# Finding a crystal with a chosen effective electron mass among crystals of space group Pc

Which of 12 crystals of space group Pc has an effective electron mass of 0.262 mₑ, to within 0.040 mₑ? We calculate the effective electron mass for one candidate at a time, using PBEsol in VASP 6.6.1.

For each candidate, the band gap has been calculated before, and we gather these values in the table below.

```
candidate    band gap (eV)
ZnCd2HgS4             0.66
NaIn2AgSe4            0.37
Ga4SnSe7              1.65
ZrGeO4                3.55
Pt2GeCO2              0.60
Cs2H2SeSO8            3.94
NaInI2O6              0.83
Na2AlGaO4             3.26
HfGeO4                3.64
Li2GeSnN2O2           2.23
ScNbO4                2.67
AlGaCu2Te4            0.52
```

Earlier results for crystals of space group Pc show that those with a larger band gap mostly have a larger effective electron mass, and we use this to guide the choice among the candidates. Beginning with ScNbO4, we find 1.613 mₑ. Since the result is too high, we choose NaIn2AgSe4, whose band gap of 0.37 eV is smaller. The calculation gives 0.071 mₑ. A straight line through the last two results puts the target at a band gap of about 0.65 eV. Of the candidates left, ZnCd2HgS4 comes nearest with 0.66 eV, and it gives 0.085 mₑ. We are below the target and therefore move to a larger band gap. For Ga4SnSe7, at 1.65 eV, we find 0.247 mₑ. We have therefore found the crystal we were looking for, after four runs in total.